In this exercise we ask at which strain along [0001] under uniaxial stress the band gap of Al5GaN6 (P3m1) reaches 4.22 eV, within 0.02 eV. We answer the question with r2SCAN+D4 calculations in VASP. The structures entering these calculations come from an earlier relaxation with PBEsol. Keep in mind that runs are available only at -2.4, -1.2, 0, +1.2 and +2.4 %, so the answer has to be one of these values.

The first calculation, at 0 %, yields 4.02 eV.

The result falls short of the target. To find out which way to move, we need a second run, at +1.2 %, and this one gives 3.90 eV.

The linear estimate based on the last two runs is about -2.0 %. Since -2.4 % is the nearest setting we have, we run there and find 4.22 eV.

This lies within the tolerance of the target, so the search ends here.